We search for the pressure that brings the minimum direct gap of Cu2HgSiS4 (I-42m) to 0.663 eV, allowing 0.010 eV, using PBEsol in VASP. The setting can take the values 0, 2, 4, 6 and 8 GPa, and runs at intermediate settings are not possible.

A first run at 0 GPa yields 0.501 eV. Run one was made at the edge of the available settings. Its value was too low, which leaves settings on one side only. Setting 4 GPa comes next and gives 0.618 eV.

The straight line through the last two results meets the target at roughly 5.5 GPa. Running at the nearest setting, 6 GPa, gives 0.665 eV. That meets the target of 0.663 eV within the tolerance. The search ends after three runs.

The runs from this report are summarised below in the order they were made.

```
pressure (GPa)  minimum direct gap (eV)
0                                 0.501
4                                 0.618
6                                 0.665
```